I was looking for one among 9 single layers that contain iodine with an energy above the bulk of 0.196 J/m², to within 0.008 J/m². Each candidate was calculated in turn in Quantum ESPRESSO using rev-vdW-DF2.

The table below lists the mean nearest-neighbour distance of each candidate, taken from earlier calculations.

| candidate | mean nearest-neighbour distance (Å) |
|---|---|
| TiAsI | 2.630 |
| SbI3 | 3.049 |
| SrPbPI | 2.993 |
| CdI2 | 3.011 |
| YCI | 2.254 |
| PbIBr | 3.124 |
| SnPbI6 | 2.951 |
| Ge2IN | 2.183 |
| TlAuI4 | 2.820 |

Among single layers that contain iodine, earlier results showed mean nearest-neighbour distance and energy above the bulk mostly moving in opposite directions: a larger mean nearest-neighbour distance usually meant a lower energy above the bulk. This guided the choice.

My first pick was YCI, with a result of 0.267 J/m².

That was too high, so I took a crystal with a larger mean nearest-neighbour distance next: TlAuI4, with a mean nearest-neighbour distance of 2.820 Å. It gave 0.214 J/m².

From a linear estimate based on the last two results, the target corresponded to a mean nearest-neighbour distance of roughly 3.012 Å. The closest remaining candidate was CdI2, at 3.011 Å, which gave 0.213 J/m².

The result was above the target, so the next candidate needed a larger mean nearest-neighbour distance. I chose SbI3 (3.049 Å), which gave 0.195 J/m².

Since that was close enough to 0.196 J/m², this crystal was the one sought.